I wanted to find, among 13 crystals of space group C2/m, one with a formation energy of -0.4569 eV/atom give or take 0.1000 eV/atom. Each candidate was calculated in turn with LDA in SIESTA. I collected the mean nearest-neighbour distance of the candidates from earlier calculations in this table:

\begin{tabular}{lr}
\hline
candidate & mean nearest-neighbour distance (Å) \\
\hline
Ti4CN3 & 2.094 \\
Sc5InN6 & 2.197 \\
Ti2NbSe6 & 2.536 \\
TaAlO4 & 1.852 \\
Ba2BiSbO6 & 2.175 \\
ZnSnO3 & 1.964 \\
AlGa2Au3O6 & 1.962 \\
Li3Os4Si3 & 2.392 \\
MgCd6O7 & 2.257 \\
SiSn3Se8 & 2.573 \\
TiNbMo2 & 2.686 \\
Ti2NbVO8 & 1.944 \\
Al2InN3 & 2.067 \\
\hline
\end{tabular}

In earlier results for crystals of space group C2/m, the ones with a larger mean nearest-neighbour distance mostly had a higher formation energy, which is what I used here.

The first run, on Ba2BiSbO6, gives -2.4575 eV/atom. That is too low. The next candidate has a larger mean nearest-neighbour distance. It is TiNbMo2, at 2.686 Å, and it gives -0.0933 eV/atom. Linearly, the last two results point to a mean nearest-neighbour distance of about 2.607 Å. The nearest remaining crystal is SiSn3Se8 with 2.573 Å. It comes out at -0.1949 eV/atom. A linear estimate from the last two results gives a mean nearest-neighbour distance of roughly 2.282 Å, so I went with MgCd6O7 (2.257 Å), the closest left, and got -1.5714 eV/atom. A straight line through the last two results puts the target at a mean nearest-neighbour distance of about 2.513 Å. Of the candidates left, Ti2NbSe6 comes nearest with 2.536 Å, and it gives -1.1068 eV/atom. Short answer: I didn't find one. Based on the results so far and the rule behind the search, the crystal should have a mean nearest-neighbour distance between 2.536 Å and 2.573 Å, and I have no untried candidate in that range. For reference, the closest was SiSn3Se8 with -0.1949 eV/atom.